# Ionisation energy of WTe2 (P6_3/mmc) versus number of layers: search for a target value

Runs with PBE in PySCF determine at which number of layers the ionisation energy of WTe2 (P6_3/mmc) comes to 4.67 eV, within 0.01 eV. The crystal structures were relaxed beforehand with rev-vdW-DF2. Results can be obtained for 1, 2, 3 and 4 layers, but not for intermediate or other settings.

The first run, at 4 layers, gives 4.59 eV. With the value of the first run too low at the extreme setting, the search can proceed in one direction only. It continues with 3 layers, giving 4.60 eV. The direction was right, the step too short. A run further on, at 2 layers, gives 4.62 eV. Continuing in the same direction, a run at 1 layer gives 4.67 eV. This lies within the tolerance, and the search is complete.